### The density of Al2GaIn9Te3Se9 (P31m) as the biaxial strain in the (0001) plane is varied

Our question concerns Al2GaIn9Te3Se9 (P31m): what biaxial strain in the (0001) plane brings its density to 5.295 g/cm³, give or take 0.010 g/cm³? To find out, we run PBE+D3(BJ) calculations in the unnamed code. For this task, the runs have been set up at -1, 0, +1 and +2 % and at no other settings.

We begin with a run at 0 %, which gives 5.219 g/cm³. Since the value is too low and stretching a crystal usually lowers its density, there is no need to test settings on the other side. The next run, at −1 %, produces 5.295 g/cm³. Since the value now falls within the tolerance, no further runs are needed, and the search finishes after two runs.